**The band gap of crystals of space group I-42m that contain selenium: finding a suitable crystal**

The problem is to find which of 10 crystals of space group I-42m that contain selenium has a band gap of 1.18 eV, within 0.04 eV. The band gap is calculated with LDA in SIESTA, for one candidate at a time.

The formation energy of each candidate is known from earlier calculations and is listed in the following table.

```
candidate   formation energy (eV/atom)
Zn2AlAgSe4                       −0.56
Cs2RbTaSe8                       −0.77
AlCd2AgSe4                       −0.54
AgAu2PSe4                         0.16
Cd4TeSeS2                        −0.53
Pd4SeO3                          −0.50
TiAg4Se4                         −0.26
Cu3SbSe4                         −0.04
Pd4Se3O                          −0.24
Li2AgPSe4                        −0.52
```

For crystals of space group I-42m that contain selenium, earlier results indicate that the band gap is mostly smaller where the formation energy is higher. The choice of candidate is guided accordingly.

The first calculation, for AgAu2PSe4, yields a band gap of 0.00 eV.

Since the value is too low, the next candidate should have a lower formation energy. We choose Li2AgPSe4 (−0.52 eV/atom), which gives 1.20 eV.

This meets the requirement, and the search is complete after two runs.